BN (single layer): setting the mean nearest-neighbour distance by varying the share of B replaced by Al

At which share of B replaced by Al does the mean nearest-neighbour distance of BN (single layer) come to 1.5225 Å, within 0.0070 Å? This was determined from SevenNet-l3i5 calculations in SevenNet 0.13.0. Only a fixed set of settings can be used for the runs, namely 0, 25, 50, 75 and 100 %.

Starting at 25 %, the result is 1.5010 Å.
Because the value lies below the target and the direction is unknown after one run, a run at 0 % followed. It gives 1.4491 Å.
As the last step moved away from the target, a run at 50 % on the opposite side was made. It yields 1.5346 Å.
Between the adjacent settings 25 % and 50 %, the result passes through the target of 1.5225 Å, but both values miss it by more than the tolerance. The best available setting is therefore 50 %, with 1.5346 Å. A linear estimate puts the crossing at about 41 %.